This memo tracks a search: for ReMoTe2S2 (Imm2), what biaxial strain in the (001) plane brings the in-plane stress to 0.684 GPa within 0.100 GPa? Each run uses r2SCAN in VASP 6.6.1. The settings available for runs are -1.6, -0.8, +0.8 and +1.6 %, and only those.

Starting point: +1.6 %, which gives 1.132 GPa. So far the result is too high. We know that more stretching needs more tensile stress, so that points to −0.8 % as the next setting. It gives −0.801 GPa.

From the last two runs, a linear estimate lands at about +1.04 %. The closest setting we can use is +0.8 %. Result: 0.694 GPa. Good enough: it is inside the tolerance band around 0.684 GPa, so no further runs are needed.